Here the question is at what biaxial strain in the (10-10) plane the in-plane stress of Mg2AsBr (R-3m) comes to 0.17 GPa within 0.02 GPa, and it is answered by PBE calculations run in VASP 6.6.1. Only the settings -1, -0.5, +0.5 and +1 % were accessible in the calculations.

At -0.5 %, the initial value is -0.28 GPa. So far the result is too low, and more stretching needs more tensile stress. The search therefore moves to +0.5 %, where the value is 0.16 GPa. This lies within the tolerance, so the search ends here.